Task: among 11 films that contain oxygen, find one with an ionisation energy of 6.3 eV ± 0.1 eV. Candidates are calculated one by one with PBE+D3 in GPAW. Relaxation of the structures had been done with PBEsol in advance. From earlier calculations, the band gap is available for every candidate. These values are tabulated below.

```
candidate,crystal structure,film,band gap (eV)
BeO(001),P4_2/mnm,6.7 Å,5.3
Li2AlGaO4(010),C2/m,5.7 Å,3.1
GaInO3(0001),R-3,4.7 Å,1.3
Lu2O3(0001),P-3m1,5.6 Å,3.4
Bi2SeO2(101),I4/mmm,11.1 Å,1.4
Si2N2O(110),Cmc2_1,9.4 Å,3.7
Al3Cu2AgO6(100),C2/m,6.5 Å,0.2
AgIO4(100),I-42m,5.2 Å,1.1
SiO2(0001),P3_221,7.3 Å,3.7
Cd2H2BrClO2(11-20),P3m1,9.2 Å,2.7
AlHO2(010),Pnma,7.1 Å,4.0
```

Previous results show that, for films that contain oxygen, the band gaps and ionisation energies mostly rise together: a larger band gap goes with a higher ionisation energy. The choice was made accordingly.

AlHO2(010) is calculated first: 6.5 eV. Too high. Next is Si2N2O(110), whose band gap is smaller (3.7 eV). Result: 6.7 eV. The result for Si2N2O(110) moved away from the target, against the rule of thumb. The band gap is therefore not all that counts. The search is continued. To bring the value down, Li2AlGaO4(010) is calculated (band gap 3.1 eV, smaller): 6.1 eV. The target corresponds, by a straight line through the two latest results, to a band gap of about 3.3 eV. Lu2O3(0001) is closest at 3.4 eV. It gives 6.3 eV. This matches the target within the tolerance, and the search ends with this crystal.